### Finding the biaxial strain in the (001) plane that gives BN (zinc blende) a chosen in-plane stress

For BN (zinc blende), what biaxial strain in the (001) plane gives an in-plane stress of 12.670 GPa within 2.000 GPa? Calculations with PBE, done in VASP 6.6.1, will tell us. Keep in mind that the search is limited to the settings -2, -1, +1 and +2 %, because runs can only be carried out at these.

The first run, at +2 %, gives 16.326 GPa. The result so far is too high. Since more stretching needs more tensile stress, the next setting should lie on the side that corrects this, so we ran -1 %, which gave -9.084 GPa. The results at -1 % and +2 % bracket the target. A run at +1 %, between the two, gives 8.448 GPa. Neither +1 % nor +2 % gives a result within the tolerance, although the target of 12.670 GPa lies between them and they are neighbours among the available settings. We therefore take +2 % as the closest, with 16.326 GPa. If the result changed linearly between the two, the target would be reached at about +1.5 %.

To see the runs side by side, the table below gives each of them in the order it was carried out.

| strain (%) | in-plane stress (GPa) |
|---|---|
| 2 | 16.326 |
| -1 | -9.084 |
| 1 | 8.448 |